HfS2 (CdI2 type): adjusting number of layers to reach a chosen band gap

At which number of layers does HfS2 (CdI2 type) have a band gap of 1.078 eV, within 0.007 eV? We answer this question with PBE+D3(BJ) calculations in VASP 6.6.1. For this question, the available settings are 1, 2, 3 and 4 layers, and we cannot compute any values in between.

The search starts at 1 layer, where the result is 1.209 eV. I start at one end of the range, and the result is too high. This leaves settings on one side only. With 2 layers, the value becomes 1.132 eV. The direction is right but the step is too small. At 3 layers, further along, the result is 1.093 eV. We keep the direction of the last step and go further, to 4 layers, where we get 1.075 eV. The result falls within the tolerance, so no further run is needed.